Adjusting biaxial strain in the (001) plane to reach a chosen volume per atom in NbReTe2S2 (Pmn2_1)

For NbReTe2S2 (Pmn2_1), I searched for the biaxial strain in the (001) plane that brings the volume per atom to 22.59 Å³ ± 0.03 Å³. All runs used rev-vdW-DF2 in VASP 6.6.1. The available settings are limited to -1.2, 0, +1.2 and +2.4 %, and I have no runs at any other value.

At -1.2 %, the first result was 21.88 Å³. The value so far is too low. Since stretching a crystal usually gives it more volume, I moved to 0 %, which gave 22.16 Å³. From a straight line through the last two runs I expected the target near +1.8 %. The run at +2.4 %, the nearest setting, gave 22.58 Å³. The result lies within the tolerance of the target, so no further runs are needed.